**Finding the strain along [1-100] under uniaxial stress that gives GaFeO3 (R-3) a target mean nearest-neighbour distance**

This brief looks for the strain along [1-100] under uniaxial stress at which GaFeO3 (R-3) has a mean nearest-neighbour distance of 1.917 Å, to within 0.001 Å. The calculations use PBEsol and are run with VASP 6.6.1. For reference, the available settings are -4.5, -3, -1.5 and 0 %, and no others.

The search starts at 0 %, with a result of 1.933 Å.

It is known that stretching a crystal usually moves its atoms apart. With the current value too high, the next setting to try is -3 %, which yields 1.917 Å. This falls within the tolerance, so the search is complete.